At which pressure does the band gap of Ti2O3 (R-3m) come to 1.884 eV, within 0.020 eV? I used GLLB-SC calculations in GPAW to find out. All calculations start from structures that I relaxed earlier with PBE. I can only run the calculation at the following settings: 0, 1.5, 3 and 6 GPa.

At 0 GPa, the first run gives 2.047 eV. At the extreme setting used first, the result was too high. I therefore turned to the remaining side and ran 1.5 GPa, which gives 1.960 eV. Drawing a straight line through the last two points puts the target at about 2.8 GPa. At 3 GPa, the closest available setting, the result is 1.883 eV. I accepted this value, since it lies within the tolerance, and made no further runs.